## TiSiGe2N4O2 (P1): the share of N replaced by C that gives a chosen lattice parameter c

At which share of N replaced by C does the lattice parameter c of TiSiGe2N4O2 (P1) reach 5.5522 Å, within 0.0008 Å? Calculations with SevenNet-l3i5 in SevenNet answer this. Calculations can be done at 0, 8.33, 12.5 and 25 % and at no other setting.

The search begins at 12.5 %, with a result of 5.5452 Å. The result falls short of the target, and a single run gives no direction. A second run at 8.33 % yields 5.5499 Å. The direction was right, but the step was too short. A run further on, at 0 %, gives 5.5538 Å. Since 0 % and 8.33 % are neighbours and their results bracket 5.5522 Å without either falling within the tolerance, the search stops here. Of the two, 0 % is closer, at 5.5538 Å, and a straight line between them meets the target at about 3.4 %.